# Finding the strain along [100] under uniaxial stress that gives TaNb2AsP2 (Cm) a chosen volume per atom

Using CP2K with PBE, we search for the strain along [100] under uniaxial stress giving TaNb2AsP2 (Cm) a volume per atom of 16.624 Å³, within 0.010 Å³. The available settings are -1, 0, +1 and +2 %, and runs are limited to these.

At 0 %, the first result is 16.543 Å³.

So far the result is too low. Given that stretching a crystal usually gives it more volume, +1 % is the natural next step, and it gives 16.620 Å³.

Since this falls within the tolerance, no further run is needed.